**Searching crystals of space group Cmmm for a given density**

Here the aim is to find, among 11 crystals of space group Cmmm, one with a density of 8.820 g/cm³, within 0.300 g/cm³. The calculations use EAM in LAMMPS and cover one candidate at a time. For each candidate, the known mean atomic mass is listed below.

```
candidate  mean atomic mass (u)
Fe4Co5Pd                   62.4
Ta5W                      181.4
Fe4Co5Pt                   71.3
FeCoPd2                    81.9
Ag3Pt                     129.7
Fe4Co5Ni                   57.7
TaAg                      144.4
FeCoPt2                   126.2
TiMo7                      89.9
FeNi3                      58.0
AuPt3                     195.6
```

Earlier results for crystals of space group Cmmm show that those with a higher mean atomic mass mostly have a higher density. This guides the choice.

The first calculation is for TaAg. Its density is 13.259 g/cm³. Since this is too high, TiMo7 is chosen next. Its mean atomic mass, 89.9 u, is lower. It gives 9.435 g/cm³. On a straight line through the last two points, the target lies at a mean atomic mass of about 81.1 u. FeCoPd2, with 81.9 u, is nearest among those left. Its result is 10.281 g/cm³. For FeCoPd2, the value moved away from the target, against the rule. The mean atomic mass alone does not decide the result. The search continues. With the result above the target, the search moves to a lower mean atomic mass and takes Fe4Co5Pd (62.4 u), which gives 8.862 g/cm³. That matches the target. No further crystal needs to be checked.